The search varies the biaxial strain in the (001) plane until the minimum direct gap of KNbO3 (cubic perovskite) matches 2.196 eV within 0.002 eV, using PBEsol in Quantum ESPRESSO 7.5. Only the settings -2, -1, 0, +1 and +2 % are available for this search.

At 0 %, the first calculation gives 2.183 eV. This is below the target. One run does not show which way to move, so a second run follows at +2 %. It gives 2.099 eV. Reversing direction, the search tries -2 %, which yields 2.201 eV. The target lies between the results at -2 % and 0 %, so the next run uses -1 %, which lies between them. It gives 2.197 eV. This result is close enough to 2.196 eV, and the search ends after four runs.